At what strain along [010] under uniaxial stress does Mg2CuO3 (Immm) reach a density of states near the Fermi level of 0.514 states/eV per atom, within 0.004 states/eV per atom? I addressed this with a series of PBE calculations in VASP. Calculations can be carried out only at the following settings: -1.6, -0.8, 0, +0.8 and +1.6 %.

The initial calculation at +1.6 % resulted in 0.460 states/eV per atom. My first run, at an end of the range of settings, fell short of the target. With every remaining setting on one side of it, I continued with 0 % and obtained 0.490 states/eV per atom.

A linear estimate from the last two runs places the target near -1.28 %. I therefore ran at -1.6 %, the closest setting available, and obtained 0.547 states/eV per atom. From a linear estimate through the last two points, the target should lie at roughly -0.67 %. I chose -0.8 % as the nearest available setting, which gave 0.512 states/eV per atom. With this value inside the tolerance, I stopped the search after four runs in total.